Which strain along [0001] under uniaxial stress gives SiO2 (P3_221) a transverse strain of -0.146 %, within 0.030 %? Runs with MACE-MPA-0 in MACE settle it. Calculations are limited to the settings -2, -1, +1 and +2 %.

The first run, at +2 %, gives -0.232 %. So far the result is too low, and a crystal that is stretched in one direction usually shrinks across it. The search therefore moves to -1 % and obtains 0.156 %.

A straight line through the last two runs reaches the target near +1.3 %. The nearest available setting is +1 %, which gives -0.128 %. The result is close enough to -0.146 %, and the search ends here.